For CaH2O2 (P-3m1), the question is at which biaxial strain in the (0001) plane the strain normal to the plane reaches 0.375 %, within 0.080 %. Calculations with PBE+D3(BJ) in VASP answer it one run at a time. Only the following settings can be computed: -1.5, -0.75, +0.75 and +1.5 %.

The first run, at +0.75 %, gives -0.414 %.

With the current result too low, physics offers a clear hint: a crystal that is stretched in a plane usually gets thinner across it. Following that hint, the search moves to -0.75 %, which gives 0.407 %.

The target of 0.375 % has now been reached closely enough, and the search finishes after two runs.